**Search among crystals of space group Pm for a given band gap**

The aim is to find which of 13 crystals of space group Pm has a band gap of 1.351 eV, within 0.100 eV. The band gap is calculated with LAK in VASP 6.6.1, one candidate at a time. The calculations use structures relaxed with LDA. The table lists the known mean atomic mass of every candidate.

| candidate | mean atomic mass (u) |
|---|---|
| Ni4SiGe3 | 60.09 |
| Ni3PtSi3Ge | 66.01 |
| Ni4PtGe3 | 80.97 |
| Si5GeN8 | 23.22 |
| HfSi2N4 | 41.53 |
| YSc6GaN8 | 33.78 |
| CoNiPd2Ge4 | 77.62 |
| PdPt3Si3Ge | 106.07 |
| YSc6InN8 | 36.59 |
| NbNi4Ge3 | 68.20 |
| HfSi4GeN8 | 33.97 |
| Ta2VSbO10 | 49.61 |
| Ta3VO10 | 53.84 |

For crystals of space group Pm, earlier results show that a higher mean atomic mass mostly goes with a smaller band gap, and the choice of candidates follows this. The first candidate is Si5GeN8, with a band gap of 5.140 eV. Too high, so we move to a higher mean atomic mass: CoNiPd2Ge4, with 77.62 u, gives 0.000 eV. A straight line through the last two points meets the target at a mean atomic mass of about 63.32 u, so Ni3PtSi3Ge (66.01 u) is next. It gives 0.000 eV. To raise the result, Ta2VSbO10 is chosen for its lower mean atomic mass of 49.61 u. It gives 1.315 eV. This crystal satisfies the target within tolerance and is the one sought.